Target: a Young's modulus of 102 GPa, give or take 3 GPa. Candidates: 9 crystals that contain cadmium. Method: SevenNet-0 in SevenNet 0.13.0, one crystal per run.

The table lists the volume per atom of every candidate, taken from earlier calculations.

| candidate | structure | volume per atom (Å³) |
|---|---|---|
| CaCdH2Cl2O2 | P3m1 | 16.441 |
| Mg2ZnCd3Se6 | P2/m | 23.069 |
| CdFe | P6/mmm | 18.748 |
| Cd2SeS | R3m | 28.091 |
| ZnCdSiO4 | Imma | 11.412 |
| ZnCd2TeSeS | Pmn2_1 | 28.431 |
| Cd3Br4F2 | I4/mmm | 31.412 |
| ZnCd3Se4 | P-43m | 28.294 |
| Cd4HgO5 | I4/m | 13.951 |

Among crystals that contain cadmium, a larger volume per atom has mostly gone with a lower Young's modulus in earlier results, so the search uses that.

The first run, for Cd3Br4F2, gives 22 GPa.

Too low, so we go to a smaller volume per atom: CdFe (18.748 Å³), which gives 56 GPa.

Too low. So next a crystal with a smaller volume per atom: Cd4HgO5, whose volume per atom is 13.951 Å³. It gives 101 GPa.

That matches the target of 102 GPa, so this crystal is the one, found after three runs.